Screening crystals of four elements for a given value of formation energy

The task is to find, among 11 crystals of four elements, a crystal whose formation energy lies within 0.0800 eV/atom of −3.1557 eV/atom. Candidates are calculated one after the other with r2SCAN in VASP 6.6.1. Earlier calculations give the following mean nearest-neighbour distance for each of the candidates.

```
candidate    structure  mean nearest-neighbour distance (Å)
SrCa2AsN        P4/mmm                               2.6165
Sr4Al3GaGe4      P-6m2                               2.7894
Hf2VWO8           Cmmm                               1.9781
ScAl2In2N5       I-4m2                               2.0101
CoPd3Te2S2        P3m1                               2.5749
Na3Li2ReO6          C2                               2.0103
Mn2AlGaIn2        P4mm                               2.6834
TiTaAl5Mo       P4/mmm                               2.7646
Rb2ZnCoCl6       P-3m1                               2.6523
CsZn4AsN2       P4/mmm                               2.3236
Mg2ZnCd5O8          Pm                               2.0566
```

The search is guided by earlier results for crystals of four elements, in which those with a larger mean nearest-neighbour distance mostly also have a higher formation energy. SrCa2AsN is calculated first. Its formation energy is −1.2080 eV/atom. This is above the target, and Hf2VWO8 is chosen next for its smaller mean nearest-neighbour distance of 1.9781 Å. It yields −3.1075 eV/atom. The search ends here, as this crystal is the one that was looked for.